Setting strain along [0001] under uniaxial stress to reach a given volume per atom in HfTaVC3 (P-3m1)

The strain along [0001] under uniaxial stress giving HfTaVC3 (P-3m1) a volume per atom of 10.81 Å³ (within 0.01 Å³) is sought. Each run uses PET-OMat-S in UPET 0.3.1. Runs are available only at -1.6, -0.8, 0, +0.8 and +1.6 %.

First run at 0 % gives 10.90 Å³. Because stretching a crystal usually gives it more volume, a value that is too high calls for a step toward -1.6 %. Run at -1.6 %: 10.81 Å³. That meets the tolerance. No further runs needed.